At which biaxial strain in the (001) plane does the maximum zone-centre phonon frequency without LO shift of Na2FeO4 (Cmcm) come to 862.18 cm⁻¹, within 0.50 cm⁻¹? This is answered with calculations in UPET, using PET-OMat-S. Runs can be carried out at -2.4, -1.6, -0.8 and 0 % and at no other settings.

The first run is at 0 %. It gives 858.81 cm⁻¹. The first run was made at a setting at one end of the range, and its value was too low, so only settings on one side remain. The next run therefore uses -0.8 %, which gives 862.35 cm⁻¹.

The result lies within the tolerance. The search took two runs in total. An interpolation between the runs puts exactly 862.18 cm⁻¹ at about -0.762 %.